The volume per atom of crystals that contain niobium: locating a crystal with a wanted value

Among 15 crystals that contain niobium, the one with a volume per atom of 14.3 Å³ is to be found, to within 0.3 Å³. The candidates are calculated one at a time in UPET 0.3.1 with PET-OMAD-S.

The table below gives the known mean atomic mass of all candidates.

| candidate | mean atomic mass (u) |
|---|---|
| TiNbAlC (P6_3mc) | 44.9 |
| NbAg (Pmma) | 100.4 |
| Ta5NbN6 (P-6) | 90.1 |
| HfNbV2N4 (P-6m2) | 53.7 |
| LiNb2HO6 (R3) | 29.0 |
| NbSi2 (P6_222) | 49.7 |
| Sc5Nb (Pmm2) | 52.9 |
| Nb6AlPt (Pm-3) | 97.4 |
| HfTaNb2C2 (P3m1) | 94.9 |
| ZrHfNb2N4 (P-6m2) | 63.9 |
| Ti2NbVSi8 (C222) | 38.7 |
| NbVBC (R3m) | 41.7 |
| NbW3 (Cu3Au type) | 161.1 |
| Ti4Ta2NbMoC8 (Pm) | 52.4 |
| Hf3Nb2C5 (R-3m) | 78.1 |

In earlier results for crystals that contain niobium, crystals with a higher mean atomic mass mostly showed a larger volume per atom. Candidates are therefore picked with this trend in mind. To begin with, the volume per atom of LiNb2HO6 is calculated. It is 9.6 Å³. This result is too low, so a crystal with a higher mean atomic mass is chosen next: Hf3Nb2C5, whose mean atomic mass is 78.1 u. It gives 11.7 Å³. A higher mean atomic mass should bring the value up, so NbAg is chosen, with 100.4 u. Its result is 17.0 Å³. A straight line through the last two results puts the target at a mean atomic mass of about 89.0 u. Of the remaining candidates, Ta5NbN6 comes nearest, with 90.1 u, and gives 11.3 Å³. A linear estimate from the last two results gives a mean atomic mass of about 95.5 u for the target. Among those left, HfTaNb2C2 is nearest with 94.9 u. It gives 14.3 Å³. Since the result is close enough to the target, 14.3 Å³, this crystal is taken as the answer.